Out of 9 crystals that contain indium, we wanted the one whose formation energy is -1.40 eV/atom, give or take 0.07 eV/atom. Each candidate was calculated in turn with PBEsol, using VASP. From earlier calculations, the volume per atom of each candidate is already known:

| candidate | structure | volume per atom (Å³) |
|---|---|---|
| Al2InAsP2 | Imm2 | 22.785 |
| InHgH2O2 | C2 | 13.032 |
| MgIn2O4 | spinel | 12.816 |
| GaIn2AsP2 | Cc | 24.310 |
| AlInAu2S4 | P222_1 | 21.934 |
| Hf2In2O7 | C2/m | 14.949 |
| AlIn2P3 | I-4m2 | 23.594 |
| Zn2GaInO5 | P6_3/mmc | 11.782 |
| Al5InPN5 | P3m1 | 12.548 |

Earlier results for crystals that contain indium show that those with a larger volume per atom mostly have a higher formation energy. That gives a sensible way to choose which candidate to try.

For the first run I took Al2InAsP2, and the result is -0.40 eV/atom. That is too high, so the next candidate should have a smaller volume per atom: Hf2In2O7, with a volume per atom of 14.949 Å³. It gives -2.58 eV/atom. The value is too low. Going to a larger volume per atom leads to AlInAu2S4 at 21.934 Å³, which gives -0.44 eV/atom. So the search ends here with no hit. It is worth seeing how that conclusion is reached. The results and the guiding rule together say the wanted crystal should have a volume per atom between 14.949 Å³ and 21.934 Å³, and when I checked the candidates we had not run yet, none of them fell between those values. The closest result was AlInAu2S4's, at -0.44 eV/atom.